The pressure at which Ba2TaBiO6 (R-3) attains a prescribed static permittivity

Calculations with PBEsol, carried out in VASP, are used to find the pressure at which Ba2TaBiO6 (R-3) has a static permittivity of 41.35, to within 2.00. At settings other than 0, 3, 6, 9 and 12 GPa, no runs could be done.

The calculation at 0 GPa serves as a starting point and gives 82.03. The value from the first run is too high, and that run used the extreme setting. Accordingly, the search continues on the one remaining side with 3 GPa, which gives 62.35. A straight line through the last two runs reaches the target at about 6.2 GPa. The nearest available setting is 6 GPa, which gives 52.53. Drawing a straight line through the two most recent results gives an estimate of about 9.4 GPa. At the nearest available setting, 9 GPa, the value is 46.77. A straight line fitted through the two latest points meets the target near 11.8 GPa. The closest setting available, 12 GPa, yields 42.69. With this value the tolerance is met, and the search is complete.

The runs described above are listed below in the order in which they were carried out.

```
pressure (GPa),static relative permittivity
0,82.03
3,62.35
6,52.53
9,46.77
12,42.69
```